### Finding the pressure that gives TiSiC2 (P6_3mc) a chosen density

This part searches for a value of the pressure that brings the density of TiSiC2 (P6_3mc) to 3.82 g/cm³. Results within 0.01 g/cm³ count as a match. The method is LDA, and the program is Quantum ESPRESSO 7.5. The calculations can only be done at 0, 4, 8 and 12 GPa.

A first run is made at 0 GPa. It gives 3.68 g/cm³. So far the result is too low. Since pressure raises the density, the next setting should be 4 GPa. The run with 4 GPa gives 3.75 g/cm³. A linear estimate from the last two runs puts the target near 8.0 GPa. The closest setting I can use is 8 GPa. The result there is 3.82 g/cm³. This result is within the tolerance of the target. The search ends here.